The question considered here is at which biaxial strain in its plane the maximum zone-centre phonon frequency without LO shift of RhO2 (single layer) reaches 511.88 cm⁻¹, to within 0.70 cm⁻¹. It is answered by calculations with PET-OMat-S in UPET. Only the settings -2, -1, 0, +1 and +2 % are accessible to calculation.

A first calculation at 0 % yields 510.28 cm⁻¹. The result lies below the target. To establish which way to move, a second run is made at +1 %, yielding 505.69 cm⁻¹. As the previous change moved the result away from the target, the search turns to the other side, to -1 %. The value there is 513.80 cm⁻¹. For the neighbouring settings -1 % and 0 %, the results lie on either side of the target of 511.88 cm⁻¹. Neither is close enough to it. A linear estimate puts the target at about -0.5 %, and the closest of the available settings is 0 %, which gives 510.28 cm⁻¹.